At which biaxial strain in the (001) plane does the minimum direct gap of Ba2ZrPbO6 (I4/m) reach 2.55 eV, within 0.01 eV? Calculations with r2SCAN in VASP answer this. The available runs use -0.8, 0, +0.8 and +1.6 %, and nothing lies in between.

A first run at +0.8 % returns 2.42 eV. The value is too low, but one run cannot tell us the direction. So we try +1.6 % and obtain 2.35 eV. The last two runs, joined by a straight line, point to about −0.69 %. At −0.8 %, the nearest available setting, we find 2.55 eV. The result falls within the tolerance, which completes the search.